Suppose a change in volume per atom of 2.5 % is required, within 0.1 %. Which of 13 iodine-doped crystals that contain selenium provides it? We calculate candidates one at a time, using GPAW with PBEsol.

Before starting, we collect the distance to the site's neighbours of each candidate from earlier calculations in a table.

\begin{tabular}{lrrr}
\hline
candidate & crystal structure & defect & mean distance to neighbours (Å) \\
\hline
K3BaSe2Cl & P4/mmm & I-doped, cell of 28 atoms & 3.381 \\
BaGa4Se7 & Pc & I-doped, cell of 24 atoms & 2.821 \\
MnSe & R-3m & I-doped, cell of 28 atoms & 2.944 \\
Cu3Se2 & Cmm2 & I-doped, cell of 30 atoms & 2.867 \\
GeSnTeSe & R3m & I-doped, cell of 28 atoms & 3.105 \\
Ge2SnTe2Se & P3m1 & I-doped, cell of 24 atoms & 3.043 \\
LiGaSe2 & Pna2\_1 & I-doped, cell of 32 atoms & 2.804 \\
Se & Pm-3m & I-doped, cell of 64 atoms & 2.974 \\
Bi2Sb2Te3Se3 & C2/m & I-doped, cell of 30 atoms & 3.185 \\
ZnSe & wurtzite & I-doped, cell of 36 atoms & 2.782 \\
ZrSiSe & P4/nmm & I-doped, cell of 24 atoms & 2.931 \\
TiWBSe & P-6m2 & I-doped, cell of 32 atoms & 2.870 \\
Ge2TeSe & R3m & I-doped, cell of 32 atoms & 3.081 \\
\hline
\end{tabular}

Here we rely on earlier results for iodine-doped crystals that contain selenium, in which a larger distance to the site's neighbours mostly goes together with a smaller change in volume per atom. A first calculation on I-doped LiGaSe2 returns 3.0 %. Too high, then. Next is I-doped Cu3Se2, whose distance to the site's neighbours of 2.867 Å is larger, and it yields 2.5 %. Since this crystal meets the target, the search is complete after two runs.